We have 10 crystals of space group R3m and want the one whose elastic constant C13 is 23.74 GPa, give or take 4.00 GPa. Each candidate is calculated separately with PET-OMat-S in UPET.

Here are the mean nearest-neighbour distances of the candidates, taken from calculations done before:

```
candidate,mean nearest-neighbour distance (Å)
ZrTiWC2,2.17
Hf2Ti2NbN5,2.19
Co3NiRu,2.50
HfTiC,2.18
NaLiTa3MnO8,2.07
AlCoNi2,2.46
AlInCdO4,2.02
Ga3In2As4P,2.51
Ga4InSb3P2,2.53
InB6Sb7,2.34
```

Looking at earlier results for crystals of space group R3m, the ones with a larger mean nearest-neighbour distance mostly show a lower elastic constant C13, so the mean nearest-neighbour distance serves as a guide in the choice.

Starting with NaLiTa3MnO8, the result is 73.79 GPa. The result is above the target, so I moved to a crystal with a larger mean nearest-neighbour distance, namely Hf2Ti2NbN5 (2.19 Å). That gives 198.13 GPa. With Hf2Ti2NbN5 the value went the wrong way, which shows that the mean nearest-neighbour distance is not the only factor. We are above the target, so I chose Ga4InSb3P2, which has a larger mean nearest-neighbour distance (2.53 Å). The calculation gives 23.76 GPa. So this crystal is the one, found after three runs.